The target is an elastic constant C33 of 171.72 GPa, within 5.00 GPa. There are 9 crystals of space group P-4m2 to choose from. Candidates are calculated one by one, using SevenNet-0 in SevenNet 0.13.0.

The mean nearest-neighbour distance of every candidate is known from earlier calculations. Here they are.

```
candidate   mean nearest-neighbour distance (Å)
Zn2SeS                                     2.40
HfNbO4                                     2.04
Mn2NiCuSb2                                 2.58
La2FeMoSi2                                 2.66
Si7Ge                                      2.37
B2SbAs                                     2.15
TiNbO4                                     1.98
ZrNbO4                                     2.06
Fe2Co3Ni3                                  2.50
```

Earlier results cover crystals of space group P-4m2. In them, the elastic constant C33 is mostly lower where the mean nearest-neighbour distance is larger. This helps decide which candidate to try.

Start with Si7Ge. The calculation gives 136.17 GPa. That is too low. So the next crystal should have a smaller mean nearest-neighbour distance. The choice is B2SbAs, with a mean nearest-neighbour distance of 2.15 Å. It gives 169.00 GPa. This crystal meets the target of 171.72 GPa. The search is complete.